Choice of thickness of a film with (11-20) faces for a target band gap of ZnSe (R3m)

For ZnSe (R3m), the thickness of a film with (11-20) faces giving a band gap of 2.163 eV (within 0.030 eV) is determined by PBEsol calculations in the unnamed plane-wave code. Calculations are available only at 4, 6, 8 and 10 Å.

Starting at 10 Å, the result is 1.901 eV. With the value of the first run too low at the extreme setting, the search can proceed in one direction only. It continues with 8 Å, giving 2.041 eV.

The last step went the right way but not far enough, so 6 Å is next. It gives 2.157 eV. This is within tolerance of the target, 2.163 eV, and the search ends after three runs.